The aim is to find the strain along [001] under uniaxial stress at which the minimum direct gap of Ba2SnO4 (I4/mmm) reaches 3.07 eV, within 0.01 eV. This is determined by calculations with PBEsol in VASP. Runs can be carried out at -0.8, 0, +0.8 and +1.6 % only.

An initial calculation at 0 % yields 3.13 eV. The value exceeds the target, but one run alone does not indicate the direction of change. A second calculation at +1.6 % gives 3.02 eV. From the last two points, a linear estimate puts the target at roughly +0.87 %. Using +0.8 %, the nearest available setting, the calculation gives 3.07 eV. This result is within the tolerance, and the search ends after three runs.

The runs described above are listed below in the order in which they were performed.

| strain (%) | minimum direct gap (eV) |
|---|---|
| 0 | 3.13 |
| 1.6 | 3.02 |
| 0.8 | 3.07 |